The aim was to find the biaxial strain in the (0001) plane at which the maximum zone-centre phonon frequency without LO shift of ZnO (wurtzite) reached 497 cm⁻¹, within 2 cm⁻¹. This was determined by calculations with PBEsol in VASP 6.6.1. The calculations were restricted to 0, +1.2, +2.4 and +3.6 %, and no other settings were available.

A first calculation was carried out at 0 % and gave 532 cm⁻¹. Because the opening run sat at an extreme of the range and its result exceeded the target, the search continued from the one side left open. Setting +2.4 % was tried next and yielded 509 cm⁻¹. Drawing a straight line through the two most recent results gave an estimate of about +3.7 %. At +3.6 %, the nearest setting available, the value was 497 cm⁻¹. The value was within the tolerance, so the search concluded after three runs.